Tuning the mean nearest-neighbour distance of Ge5Sn3 (Pm) by biaxial strain in the (001) plane

Question: at which biaxial strain in the (001) plane does the mean nearest-neighbour distance of Ge5Sn3 (Pm) reach 2.5515 Å, within 0.0009 Å? Calculations with PET-OMAD-S in UPET answer it. The set of possible settings is fixed. It consists of -0.5, 0, +0.5 and +1 %.

The search begins at 0 %, with a result of 2.5545 Å. Because stretching a crystal usually moves its atoms apart and the current value is too high, the next setting to try is −0.5 %. This yields 2.5499 Å. No setting reaches 2.5515 Å within the tolerance. The two neighbouring settings −0.5 % and 0 % give results on either side of it. Of these, −0.5 % is closer, with 2.5499 Å. Drawing a straight line between the results gives roughly −0.33 %.